The aim is to find the strain along [110] under uniaxial stress at which Rb2CrAgF6 (Fm-3m) has a mean nearest-neighbour distance of 2.2052 Å, within 0.0020 Å. The runs were made with PBE in VASP. Only the settings -3, -2, -1 and 0 % are available for runs.

The search starts at 0 %, with a result of 2.2247 Å. Here the value is too high, and stretching a crystal usually moves its atoms apart. This points to -1 % as the next setting, which yields 2.2170 Å. A linear estimate from the last two results places the target near -2.5 %, so the next run is at -3 %, the closest setting. It gives 2.2017 Å. With the target between the results at -3 % and -1 %, the next setting is -2 %, inside that range. The result is 2.2093 Å. Since the results for -3 % and -2 % bracket 2.2052 Å but neither is within the tolerance, no available setting meets the target. The closest result, 2.2017 Å, comes from -3 %. A linear estimate between the two puts the target at approximately -2.5 %.